Density across crystals that contain nitrogen and choice of a crystal with the wanted value

Which of 15 crystals that contain nitrogen has a density of 4.731 g/cm³, within 0.100 g/cm³? To answer this, the density was calculated for one candidate at a time with PET-MAD-S 1.6+D3(BJ) in UPET. The table that follows gives the mean atomic mass of each candidate, known in advance.

| candidate | structure | mean atomic mass (u) |
|---|---|---|
| Sn2BrN | Pmn2_1 | 82.8 |
| ScN | zinc blende | 29.5 |
| Y2InN3 | P-3m1 | 55.8 |
| Sc2GaN3 | Immm | 33.6 |
| Hf2Si3GeN8 | Pm | 44.7 |
| ScAl2InN4 | R-3m | 33.7 |
| SiGe4SnN8 | Pm | 39.2 |
| ScN | rock salt | 29.5 |
| Al4GaInN6 | P1 | 31.4 |
| Sc2Al2InN5 | R-3m | 32.9 |
| AlGaIn2N4 | Cm | 47.8 |
| Hf3N4 | I-43d | 84.5 |
| GaIn4N5 | R3m | 59.9 |
| AsPN2F4 | Cm | 26.2 |
| YSc2AlN4 | P2/m | 32.7 |

Among crystals that contain nitrogen, a higher mean atomic mass has mostly gone with a higher density in earlier results, and the choice of candidates follows this trend. The first candidate is SiGe4SnN8, with a calculated density of 5.225 g/cm³. The value lies above the target. The search therefore moves to Sc2Al2InN5, whose mean atomic mass of 32.9 u is lower, and obtains 5.354 g/cm³. Contrary to the rule of thumb, the value for Sc2Al2InN5 lies further from the target, which indicates that the mean atomic mass alone does not decide the outcome. As the value is above the target, AsPN2F4 is chosen next for its lower mean atomic mass of 26.2 u, and it gives 3.121 g/cm³. From a straight line through the two most recent results, the target corresponds to a mean atomic mass of roughly 31.0 u. The nearest remaining candidate, Al4GaInN6 (31.4 u), gives 4.640 g/cm³. The search thus ends with this crystal, which meets the target within the tolerance.